My question here is which of 16 crystals of space group Cm that contain carbon reaches a Young's modulus of 309 GPa, with a tolerance of 10 GPa. I answered it by calculating candidates one after another with PET-OMat-S in UPET. For each candidate I already have the formation energy from previous calculations, which the following table lists.

| candidate | formation energy (eV/atom) |
|---|---|
| Si8SnC3 | 0.22 |
| Ta2W4C3N3 | -0.50 |
| Si7Sn3C2 | 0.36 |
| Sc3CoBC3 | -0.49 |
| Si5Ge5SnC | 0.12 |
| ZrHf5CN5 | -1.70 |
| Nb3VC2N2 | -0.65 |
| GeSn3C2 | 0.68 |
| Zr7HfC5N3 | -1.31 |
| Si4Ge3SnPbC3 | 0.46 |
| Si8Ge5C3 | 0.29 |
| Si6GeSnC4 | 0.25 |
| TaNb3C2N2 | -0.71 |
| Si3Ge4Sn2C | 0.25 |
| Si3Pb2C5 | 0.55 |
| Nb4C4N | -0.24 |

To choose among the candidates, I rely on a trend seen in earlier results for crystals of space group Cm that contain carbon: where the formation energy is higher, the Young's modulus is mostly lower.

1. The first candidate is GeSn3C2, with a Young's modulus of 118 GPa.
2. Too low. The next choice is therefore Nb4C4N, with a lower formation energy of -0.24 eV/atom. Its result is 362 GPa.
3. From the last two results, a linear estimate gives a formation energy of about -0.04 eV/atom for the target. The candidate left with the closest formation energy is Si5Ge5SnC (0.12 eV/atom), and it gives 127 GPa.

The search therefore ends without a match. Taken together with the rule I followed in choosing candidates, the results so far place the wanted crystal at a formation energy between -0.24 eV/atom and 0.12 eV/atom, yet none of the candidates I have not tried falls in that interval. The nearest result came from Nb4C4N, at 362 GPa.